I searched for the thickness of a film with (001) faces that gives BaO2 (I4/mmm) an electron affinity of 1.865 eV, accepting a deviation of 0.020 eV. All runs used r2SCAN with GPAW. No settings other than 3.4, 6.9, 10.3 and 13.7 Å can be used for the runs.

At 6.9 Å, the calculation gives 1.676 eV. The value is below the target. Since one point does not indicate the direction, I tried 10.3 Å next, which gave 1.808 eV. The last step went the right way but not far enough, so the next run was at 13.7 Å, further on. It gave 1.869 eV. The search ends here, with 1.869 eV at 13.7 Å, after three runs.